## Adjusting biaxial strain in the (0001) plane to reach a chosen band gap in Li2ZrN2 (P-3m1)

Aim of this series: the biaxial strain in the (0001) plane giving Li2ZrN2 (P-3m1) a band gap of 1.69 eV within 0.01 eV, found from runs with PBE in PySCF. Geometry: relaxed with PBEsol prior to the calculations recorded here. Runs were possible only at -1.6, -0.8, 0, +0.8 and +1.6 %.

Run 1 was made at 0 % and gave 1.76 eV. Too high. With only one point the direction was not known, so a second run followed at +0.8 %, giving 1.82 eV. A straight line through the last two runs reached the target at about -0.93 %. The nearest available setting was -0.8 %, which gave 1.69 eV. That met the target within the tolerance. The search was closed after three runs.